## Picking one of the crystals of space group Pm-3n by its mean nearest-neighbour distance

We have 13 crystals of space group Pm-3n. We want one with a mean nearest-neighbour distance of 2.43 Å, give or take 0.03 Å. Each candidate is calculated separately with PBE in VASP 6.6.1. Each candidate comes with a known mean atomic mass. The table shows these values.

```
candidate  mean atomic mass (u)
ZnO                          41
V3As                         57
Fe3Si                        49
Nb3Pb                       121
Hf3Ge                       152
GaMo3                        89
V3Ni                         53
Ta3Sn                       165
In3Au                       135
ZnPd3O4                      56
Mo3Si                        79
Nb3Si                        77
Ta3Ge                       154
```

Among crystals of space group Pm-3n, earlier results link the two properties. A higher mean atomic mass mostly comes with a larger mean nearest-neighbour distance. That guides the next choice.

1. The first candidate is Hf3Ge. Its mean nearest-neighbour distance comes out at 2.80 Å.
2. Above target. We go to Mo3Si, with its lower mean atomic mass of 79 u, and get 2.53 Å.
3. Use the last two results for a linear estimate. It gives a mean atomic mass near 52 u. The best match left is V3Ni, at 53 u, which gives 2.40 Å.

This meets 2.43 Å within the tolerance. So the search has found its crystal.